The task is to find the biaxial strain in the (001) plane at which Zn2SiGeN4 (P2_1) has a volume per atom of 10.40 Å³, within 0.04 Å³. Calculations with PBEsol in VASP provide the answer. For this task, you pick your runs from -3, -1.5, 0, +1.5 and +3 % and from nothing else.

You start at 0 % and obtain 10.79 Å³. The current value is too high. From physics we know that stretching a crystal usually gives it more volume, so -1.5 % is the sensible next choice. It yields 10.59 Å³. The last two runs, joined by a straight line, suggest about -2.9 %. The closest available choice is -3 %, and it yields 10.40 Å³. The value is within the tolerance, and the search ends after three runs.